The goal is a volume per atom of 23.12 Å³ for Si5Ge2Sn3 (R3m), within 0.10 Å³, by adjusting the pressure. The runs below were done with PET-OMat-S in UPET 0.3.1. Of all the settings one might want, only 0, 1.5, 3 and 6 GPa can actually be computed.

Starting at 0 GPa, the calculation gives 25.28 Å³.

Here it helps to recall that pressure lowers the volume per atom. The value is currently too high, so the next run uses 1.5 GPa and gives 24.66 Å³.

The linear estimate from the last two runs is about 5.2 GPa. The nearest setting I can use is 6 GPa, and it gives 23.14 Å³.

That counts as a match for the target, and the search is finished after three runs.